Using LAK in VASP 6.6.1, we search for the share of W replaced by Zr at which the density of states near the Fermi level of W7Mo (P-4m2) comes to 0.374 states/eV per atom, allowing a deviation of 0.005 states/eV per atom. We can run the calculation only at 0, 3.57, 7.14 and 14.29 %.

The search opens with a run at 14.29 %. It yields 0.599 states/eV per atom.

With the first run at the outermost setting and its value too high, all remaining settings lie on a single side. The calculation therefore continues with 7.14 %, which yields 0.462 states/eV per atom.

A linear estimate from the last two runs places the target near 2.5 %. We run at 3.57 %, the closest available setting, and obtain 0.386 states/eV per atom.

Still short of the target after a step in the right direction, we go on to 0 % and obtain 0.360 states/eV per atom.

The search ends without a setting inside the tolerance. The results for 0 % and 3.57 %, which are adjacent, bracket the target 0.374 states/eV per atom. Of these, 3.57 % comes closest and gives 0.386 states/eV per atom. Interpolating linearly between them yields about 1.9 % for the target.